Task: find the biaxial strain in the (0001) plane at which LiInTe2 (P3m1) has a mean nearest-neighbour distance of 2.7384 Å (tolerance 0.0010 Å). Method: PBEsol, in VASP. Restriction: the setting is limited to 0, +0.75, +1.5 and +2.25 %.

At 0 %, the first run gives 2.7109 Å. The value is too low. Given that stretching a crystal usually moves its atoms apart, the appropriate next setting is +0.75 %. The run with +0.75 % gives 2.7199 Å. By a straight line through the last two points, the target lies at about +2.29 %. Next run at +2.25 %, the nearest possible setting, gives 2.7380 Å. The result lies within the tolerance around the target 2.7384 Å. The search stops after three runs.

Summary of runs in the sequence carried out:

| strain (%) | mean nearest-neighbour distance (Å) |
|---|---|
| 0 | 2.7109 |
| 0.75 | 2.7199 |
| 2.25 | 2.7380 |